This search targets a density of states near the Fermi level of 0.380 states/eV per atom (within 0.004 states/eV per atom) for V2O3 (R-3m), varying the pressure. All runs use PBE in GPAW. The crystal structures were relaxed beforehand with PBEsol. Runs can be performed at 0, 2, 4 and 8 GPa, but not at any intermediate setting.

We start at 0 GPa, which gives 0.418 states/eV per atom.

A value that is too high at an end setting leaves only one direction open. Moving that way, we try 2 GPa next and find 0.383 states/eV per atom.

This meets the target: at 2 GPa, the result is 0.383 states/eV per atom, after two runs.